The task: find, among 11 crystals that contain tin, one with a Young's modulus of 85 GPa, to within 4 GPa. Each candidate is calculated separately with MACE-MPA-0 in MACE. Here is the volume per atom for each candidate, taken from earlier calculations.

```
candidate           volume per atom (Å³)
CoPdSn2 (Pnnm)                      19.0
MgZnSn2O4 (P4/mmm)                  14.0
CoAgSn2 (P-3m1)                     20.1
V3Cu3Sn2 (P-6m2)                    15.2
CoCu2AuSn4 (P2/m)                   19.8
CaTi2SnO6 (Fm-3m)                   12.1
Zr2TiSnTe8 (P2/m)                   33.4
CaLi4ZnSn2 (R-3m)                   20.0
SnPb2S3 (P-3m1)                     26.5
Si3Ge5Sn2 (C2)                      24.3
ZnSn4Te5 (I4/mmm)                   31.2
```

Earlier results for crystals that contain tin show that a larger volume per atom mostly goes with a lower Young's modulus. This guides the choice. For CoCu2AuSn4, the first candidate, the Young's modulus is 79 GPa. Since the result is too low, we choose a crystal with a smaller volume per atom. This is CoPdSn2, at 19.0 Å³. Its result is 86 GPa. So the search ends with this crystal, close enough to 85 GPa.